Among 10 crystals that contain oxygen, one with a bulk modulus of 143.84 GPa within 3.00 GPa is the goal. We compute the bulk modulus candidate by candidate with MACE-MPA-0 in MACE.

Earlier calculations give the volume per atom of each candidate, as the table below lists.

| candidate | volume per atom (Å³) |
|---|---|
| Na2Al3AgO6 (C2/c) | 10.27 |
| Li4TaNbVBiO12 (R3) | 10.98 |
| KLaZrO4 (P4/nmm) | 16.54 |
| Ga2Ge2O7 (C2/c) | 12.53 |
| TaCrS2O2 (Cmmm) | 15.43 |
| CrBiO3 (R32) | 13.43 |
| BaSn2PbO6 (Pmm2) | 14.53 |
| HfNb2O6 (P-3m1) | 10.76 |
| MgScGa3CdO8 (R3m) | 11.75 |
| YCdBrO2 (P2_1/m) | 21.82 |

The choice follows a trend from earlier results for crystals that contain oxygen: those with a larger volume per atom mostly have a lower bulk modulus.

First in line is KLaZrO4, with a calculated bulk modulus of 88.50 GPa. Since the value is too low, the search moves to CrBiO3, whose volume per atom is smaller at 13.43 Å³. Its result is 145.42 GPa. This crystal is the one the search looks for, so the search ends.